Target: maximum atomic spin moment of 2.9 μB, tolerance 0.1 μB, among 8 crystals of the Cu3Au type. Maximum atomic spin moment is computed per candidate, using PW91 in SIESTA. Volume per atom of the candidates, from earlier calculations:

\begin{tabular}{lr}
\hline
candidate & volume per atom (Å³) \\
\hline
MnPd3 & 15.1 \\
FePt3 & 15.0 \\
FeCo3 & 11.1 \\
MnZn3 & 13.3 \\
MnNi3 & 11.3 \\
Mn3Si & 11.6 \\
MnPt3 & 15.2 \\
FePd3 & 14.7 \\
\hline
\end{tabular}

Earlier results on crystals of the Cu3Au type show a trend: where volume per atom is larger, maximum atomic spin moment is mostly larger. Candidates are chosen with this in mind.

Starting with FeCo3, the maximum atomic spin moment comes out as 2.7 μB. Result too low. Next candidate Mn3Si, volume per atom 11.6 Å³, larger than before. Result 1.7 μB. Mn3Si goes the wrong way. Volume per atom alone does not decide the outcome. Result too low. Next candidate FePt3, volume per atom 15.0 Å³, larger than before. Result 3.3 μB. The result is above target, so MnZn3, with a smaller volume per atom of 13.3 Å³, is next. It gives 2.9 μB. This crystal meets the target within tolerance. The search stops here.